There are 9 crystals of space group Cm that contain sulfur to choose from. We want one whose formation energy is -0.79 eV/atom, to within 0.02 eV/atom. The formation energy is calculated for each candidate in turn, with UPET at the PET-OMat-S+D3(BJ) level.

We already have volumes per atom for all candidates from earlier calculations. They are listed below.

```
candidate,volume per atom (Å³)
Ga5InSe4S2,24.3
In4Te3S3,27.2
Bi2Sb2Te3S3,28.7
WMoSe2S2,18.8
Al2GaSe2S,23.5
MgCd2HgTe2S2,29.2
Sb4Te3Se2S,28.5
Ga4Se3S,23.7
Ga2Sb2Te3S3,27.2
```

In earlier results for crystals of space group Cm that contain sulfur, candidates whose volume per atom is larger mostly have a formation energy that is higher. We rely on this when choosing.

The search begins with MgCd2HgTe2S2, which gives -0.54 eV/atom. Too high. We move to a smaller volume per atom and try Ga5InSe4S2 (24.3 Å³). The result is -0.59 eV/atom. This is too high. So we pick a crystal with a smaller volume per atom: WMoSe2S2, at 18.8 Å³. It gives -0.79 eV/atom. This crystal matches the target within the tolerance. The search is done.